**Locating a required maximum zone-centre phonon frequency without LO shift among crystals of three elements**

From a set of 14 crystals of three elements, a crystal with a maximum zone-centre phonon frequency without LO shift of 369 cm⁻¹, within 20 cm⁻¹, is to be found. For this, MACE-MPA-0 calculations in MACE 0.3.16 are carried out on one candidate after another.

For each candidate, the volume per atom has already been calculated. The values are as follows.

| candidate | structure | volume per atom (Å³) |
|---|---|---|
| CaZn5O6 | P31m | 13.2 |
| Nb2FePt3 | R-3m | 16.0 |
| Al4NiHg | R-3m | 17.7 |
| Li6ZnCd | R-3m | 17.7 |
| Hf3Si3N8 | P-6 | 13.4 |
| MnFeB2 | Pmc2_1 | 7.9 |
| Zn3Sb2O8 | C2/c | 15.4 |
| NiSbO3 | R3 | 12.2 |
| Si3GeSn2 | Cm | 25.4 |
| HgPt2Te3 | P-3m1 | 26.2 |
| TiSnO3 | Imma | 12.4 |
| Ca3ZnO | Pm-3m | 22.8 |
| NbWC | P3m1 | 13.1 |
| InCuO | Cmme | 17.7 |

The choice of the next candidate is guided by earlier results for crystals of three elements, in which a larger volume per atom is mostly accompanied by a lower maximum zone-centre phonon frequency without LO shift. The first candidate is Zn3Sb2O8, with a calculated maximum zone-centre phonon frequency without LO shift of 745 cm⁻¹. To bring the result down, a candidate with a larger volume per atom is needed. The next calculation is for Si3GeSn2, with a volume per atom of 25.4 Å³, and gives 381 cm⁻¹. This lies within the tolerance, and the crystal is accordingly the one being looked for.